### Control of density in ZrTa4C5 (R-3m) by biaxial strain in the (0001) plane

For ZrTa4C5 (R-3m), the biaxial strain in the (0001) plane is varied until the calculated density equals 13.019 g/cm³ within 0.040 g/cm³. All runs use PET-OMAD-S in UPET. Calculations are available only at the following settings: -3, -1.5, 0, +1.5 and +3 %.

A first calculation at 0 % yields 12.930 g/cm³.

At this stage the result is too low. It is known that stretching a crystal usually lowers its density. The search therefore moves to -1.5 %, where the value is 13.138 g/cm³. The neighbouring settings -1.5 % and 0 % give results on either side of 13.019 g/cm³, and both miss the tolerance. The best available setting is therefore 0 %, with 12.930 g/cm³. On a straight line between the two results, the target corresponds to about -0.6 %.